The task was to find the pressure that brought the longitudinal speed of sound of HfN (rock salt) to 6.40 km/s, within 0.01 km/s. Each run was a PBEsol calculation done in VASP 6.6.1. We could only run calculations at 0, 3, 6 and 12 GPa, so we limited the search to these settings.

We began with a run at 0 GPa, which gave 6.09 km/s. We had started at one end of the range, and the result there was already too low. Because no setting lay further out on that side, the search could only continue in the other direction. The next run used 3 GPa and returned 6.17 km/s. A straight line through the last two runs reached the target at about 11.6 GPa. The nearest setting available was 12 GPa, which gave 6.39 km/s. This met the target of 6.40 km/s within the tolerance, so we stopped.